### A screen of crystals of space group Cm for a chosen formation energy

The task is to find, among 13 crystals of space group Cm, a crystal whose formation energy is -0.688 eV/atom, within 0.050 eV/atom. Each candidate is calculated in turn with PBEsol as implemented in VASP 6.6.1. The volume per atom of each candidate is known from earlier calculations and is listed in the following table.

```json
[
  {"candidate": "InSb3Te4Se2", "volume per atom (Å³)": 29.7},
  {"candidate": "Nb2V2N5", "volume per atom (Å³)": 10.1},
  {"candidate": "TaNb3V2C3", "volume per atom (Å³)": 12.7},
  {"candidate": "Si7Ge3Pb2", "volume per atom (Å³)": 23.1},
  {"candidate": "Mg3Zn3Se2S4", "volume per atom (Å³)": 18.9},
  {"candidate": "AlGaIn4Sb4As2", "volume per atom (Å³)": 30.4},
  {"candidate": "Cd6Te4SeS", "volume per atom (Å³)": 31.5},
  {"candidate": "SiGe", "volume per atom (Å³)": 21.3},
  {"candidate": "YScC3N6", "volume per atom (Å³)": 11.6},
  {"candidate": "NbVMn2O7", "volume per atom (Å³)": 13.0},
  {"candidate": "Cu2HgSnTeSeS2", "volume per atom (Å³)": 23.7},
  {"candidate": "Al3In2Sb3As2", "volume per atom (Å³)": 28.4},
  {"candidate": "Mg2TeSe", "volume per atom (Å³)": 29.6}
]
```

For crystals of space group Cm, earlier results indicate that the formation energy is mostly higher when the volume per atom is larger. The search makes use of this.

The search begins with Mg3Zn3Se2S4. Its formation energy is -0.928 eV/atom. With the result below the target, we continue with Si7Ge3Pb2, whose volume per atom is larger at 23.1 Å³. It gives 0.194 eV/atom. From the last two results, a linear estimate suggests a volume per atom of about 19.8 Å³. We therefore calculate SiGe, whose volume per atom of 21.3 Å³ is the closest left, and obtain 0.010 eV/atom. The search ends here without a match for the target of -0.688 eV/atom. The results obtained so far, read alongside the guiding rule, indicate that the wanted crystal should have a volume per atom between 18.9 Å³ and 21.3 Å³. No candidate that remains untried has a volume per atom in this interval. Of the crystals computed, Mg3Zn3Se2S4 came closest, with a value of -0.928 eV/atom.